One candidate at a time, the minimum direct gap of 12 crystals that contain oxygen is calculated with HSE06@PBE in GPAW until one comes to 3.255 eV within 0.200 eV. The geometries used were relaxed with PBE in advance.

The table gives the known mean atomic mass for every candidate.

```
candidate           structure  mean atomic mass (u)
Ba4Zr5SnO15              Cmmm                 54.57
Mg4ZnO5                  I4/m                 24.26
LaAlO3       cubic perovskite                 42.78
SiGeSn2O8                Cmmm                 38.84
Li8HfO6                   R-3                 22.00
ZnBe3O4                 I-42m                 19.55
Pb4BiSb3O14              R-3m                 73.96
Ta2Cd2O7                Fd-3m                 63.52
ZnSiO3                    R-3                 28.29
Mg3B2O6                  Pnnm                 17.32
Ag2O3                    Fdd2                 52.75
LaYGa2O6                P-3m1                 46.33
```

The choice is guided by earlier results for crystals that contain oxygen: where the mean atomic mass is higher, the minimum direct gap is mostly smaller.

1. Candidate one is ZnBe3O4: 6.166 eV.
2. The last result is too high, so a crystal with a higher mean atomic mass comes next: LaYGa2O6, at 46.33 u. It gives 4.232 eV.
3. The straight line through the two latest results meets the target at a mean atomic mass near 59.86 u. The next candidate, Ta2Cd2O7 (63.52 u), returns 3.937 eV.
4. That is too high. The next candidate has a higher mean atomic mass: Pb4BiSb3O14 (73.96 u), which gives 2.240 eV.

Search closed without a match. On the results so far and the rule guiding the search, the wanted crystal should have a mean atomic mass between 63.52 u and 73.96 u, but none of the untried candidates falls within that range. The nearest result was that of Ta2Cd2O7, at 3.937 eV.